For Ga3InSbAs3 (Cm), we want the share of Ga replaced by Al that gives a density of 5.26 g/cm³ within 0.08 g/cm³. Calculations with SevenNet-l3i5+D3(BJ) in SevenNet settle this. We can run the calculations at 0, 33.3, 66.7 and 100 %, and at no other settings.

The search begins with a run at 100 %, which gives 4.36 g/cm³. Since the first run already used a setting at the edge of the range and gave too low a value, only one direction is left. The run with 33.3 % gives 5.03 g/cm³. A linear estimate from the last two runs puts the target near 10 %. We run at 0 %, the closest setting available, and get 5.43 g/cm³. Between 0 % and 33.3 % the result crosses the target of 5.26 g/cm³, yet neither setting is close enough. The best we can offer is 0 %, which gives 5.43 g/cm³. Interpolating linearly between the two gives an estimate of about 14 %.